Which biaxial strain in the (010) plane brings the density of Al3B5As8 (Cm) to 4.448 g/cm³ within 0.010 g/cm³? LDA runs in VASP decide it. Settings other than -2, -1, 0, +1 and +2 % cannot be run.

First run at 0 %: 4.500 g/cm³. So far the value is too high. It is known that stretching a crystal usually lowers its density, so the next run uses +2 % and gives 4.393 g/cm³.

The last two points, joined by a straight line, give about +1.0 %. Closest available is +1 %, giving 4.449 g/cm³. This meets the target: +1 %, with 4.449 g/cm³, after three runs.